# Identifying, among crystals of space group R-3m, a crystal with a given volume per atom

The question is which of 9 crystals of space group R-3m has a volume per atom of 27.6 Å³, within 0.7 Å³. The volume per atom is calculated with LDA in VASP 6.6.1, one candidate at a time. The mean atomic mass of each candidate is already known and is listed in the following table.

```
candidate   mean atomic mass (u)
KTlTeCl6                      65
GaN                           42
Sn3Pb4Se7                    124
GeB4                          23
Fe3Co4                        58
Pb2HN                        107
Ni4CuAuSn2                    92
InBi                         162
ScGaIn2N4                     50
```

Earlier results for crystals of space group R-3m show that those with a higher mean atomic mass mostly have a larger volume per atom, and this trend guided the choice.

1. The first candidate is Fe3Co4, whose volume per atom comes out as 9.6 Å³.
2. The value being too low, the search turns to InBi, which has a higher mean atomic mass (162 u). Its calculated value is 27.7 Å³.

This crystal is therefore the one that was sought, and the search ended there.